We sought the biaxial strain in the (001) plane at which the in-plane stress of FeCuTeSe (Pmm2) reaches 0.5 GPa, within 0.1 GPa, using rev-vdW-DF2 calculations in VASP. Runs are available at -1.6, -0.8, +0.8 and +1.6 % and at no other settings.

The first run, at +1.6 %, gives 1.1 GPa. The value obtained so far is too high. Since more stretching needs more tensile stress, the next run was made at +0.8 %, which gives 0.5 GPa. The target of 0.5 GPa is met at +0.8 %, where the value is 0.5 GPa. This required two runs in total.